### Lattice parameter a of Cs2CaSnBr6 (P4/mmm) as a function of pressure

The question is which pressure brings the lattice parameter a of Cs2CaSnBr6 (P4/mmm) to 5.7080 Å, with a tolerance of 0.0070 Å. It is answered with rev-vdW-DF2 calculations in CP2K. Results can be obtained for 0, 0.5, 1 and 2 GPa, and for no setting in between or beyond.

At 0 GPa, the first calculation gives 5.7882 Å. The last result is too high. Given that pressure usually shortens the lattice parameters, the search moves to 0.5 GPa. This setting yields 5.7463 Å. From a straight line through the two latest points, the target lies at about 0.96 GPa. At 1 GPa, the nearest setting, the result is 5.7079 Å. This run is within the tolerance. No further settings are tried.